### Finding the strain along [001] under uniaxial stress that gives Ti2PdPtSi2 (Pmn2_1) the transverse strain we want

For Ti2PdPtSi2 (Pmn2_1), we look for the strain along [001] under uniaxial stress that brings the transverse strain to 0.4 %, within 0.1 %. Each run uses PET-OMat-S in UPET 0.3.1. We can only run calculations at -2.4, -1.2, +1.2 and +2.4 %, so those are the settings we have to work with.

The first run, at -2.4 %, gives 0.8 %.

Right now we are too high. Here the physics helps: a crystal that is stretched in one direction usually shrinks across it. That points us to -1.2 %, which gives 0.4 %.

Close enough: the result sits within the tolerance, so the search ends here.